## Determination of the biaxial strain in the (10-10) plane required for a given density of NiPd (WC type)

For NiPd (WC type), the biaxial strain in the (10-10) plane is sought at which the density equals 10.678 g/cm³ within a tolerance of 0.010 g/cm³. The calculations use AM05 in Quantum ESPRESSO. At settings other than 0, +0.75, +1.5 and +2.25 %, no runs could be done.

The search begins at 0 %, where the result is 10.756 g/cm³.

The current result is too high, and stretching a crystal usually lowers its density. This fixes the side on which the next setting is chosen. At +1.5 % the calculation gives 10.594 g/cm³.

A straight line fitted through the two latest points meets the target near +0.72 %. The closest setting available, +0.75 %, yields 10.675 g/cm³.

Since this value satisfies the tolerance, the search terminates after three runs.